The aim was to find which of 14 point defects in crystals that contain nitrogen had a defect formation energy of 5.364 eV, within 0.200 eV. The defect formation energy was calculated for one candidate at a time with PBE in VASP 6.6.1.

Values of the outward shift of the neighbours were available from earlier calculations for all candidates. They are collected in the table below.

<table>
<tr><th>candidate</th><th>crystal structure</th><th>defect</th><th>mean outward shift of neighbours (Å)</th></tr>
<tr><td>Al3Ga2InN6</td><td>Cm</td><td>Al vacancy (site 1 of 3), cell of 35 atoms</td><td>0.2</td></tr>
<tr><td>Sc6InN7</td><td>Immm</td><td>In-on-Sc antisite (site 3 of 3), cell of 28 atoms</td><td>0.1</td></tr>
<tr><td>Fe3N</td><td>P6_322</td><td>Fe vacancy, cell of 23 atoms</td><td>0.0</td></tr>
<tr><td>MgRuN2</td><td>R3m</td><td>Mg vacancy, cell of 27 atoms</td><td>0.0</td></tr>
<tr><td>Zr2HfN3</td><td>I4/mmm</td><td>Hf-on-Zr antisite, cell of 30 atoms</td><td>0.0</td></tr>
<tr><td>Zr3HfN4</td><td>I4/mmm</td><td>Zr-on-Hf antisite, cell of 32 atoms</td><td>0.0</td></tr>
<tr><td>GaInAsN</td><td>R3m</td><td>In-on-As antisite, cell of 28 atoms</td><td>0.1</td></tr>
<tr><td>Si3Ge2SnN8</td><td>Pm</td><td>Sn-on-Si antisite (site 3 of 3), cell of 28 atoms</td><td>0.2</td></tr>
<tr><td>Cr2W2CN</td><td>P4mm</td><td>Cr-on-W antisite (next to 1 C and 4 N), cell of 24 atoms</td><td>0.0</td></tr>
<tr><td>AlIn3N4</td><td>Pm</td><td>In vacancy (site 2 of 3), cell of 31 atoms</td><td>0.1</td></tr>
<tr><td>ZrHfTiN3</td><td>P3m1</td><td>Zr vacancy, cell of 23 atoms</td><td>0.1</td></tr>
<tr><td>WMo7N8</td><td>Cm</td><td>Mo vacancy (site 4 of 5), cell of 31 atoms</td><td>0.0</td></tr>
<tr><td>HfNbCN</td><td>P3m1</td><td>Nb vacancy, cell of 35 atoms</td><td>0.1</td></tr>
<tr><td>Al2GaInN4</td><td>I-4</td><td>In vacancy, cell of 31 atoms</td><td>0.3</td></tr>
</table>

The choice of the next candidate was guided by earlier results for point defects in crystals that contain nitrogen: in these, a larger outward shift of the neighbours was mostly found together with a higher defect formation energy.

The search started from the Zr vacancy in ZrHfTiN3, which gave 2.481 eV.

This was too low, so a crystal with a larger outward shift of the neighbours came next: the Sn-on-Si antisite in Si3Ge2SnN8, with an outward shift of the neighbours of 0.2 Å. It gave 3.133 eV.

Since the value was too low, the In vacancy in Al2GaInN4 was calculated next, as its outward shift of the neighbours of 0.3 Å was larger. The result was 5.189 eV.

With this, the crystal matching 5.364 eV had been found, after three runs.